At which thickness of a film with (001) faces does the work function of HfN (rock salt) come to 2.373 eV, within 0.005 eV? We answer this with calculations using PBEsol in Quantum ESPRESSO 7.5. The setup permits runs at 4.5, 9, 13.5 and 18 Å. No intermediate or further settings enter the calculation.

The first run, at 4.5 Å, gives 2.900 eV.

The value from the first run is too high. That run used an extreme setting, so the search moves to the one side left open and tries 13.5 Å. The result is 2.376 eV. The result meets the target of 2.373 eV within the tolerance, so the search stops here.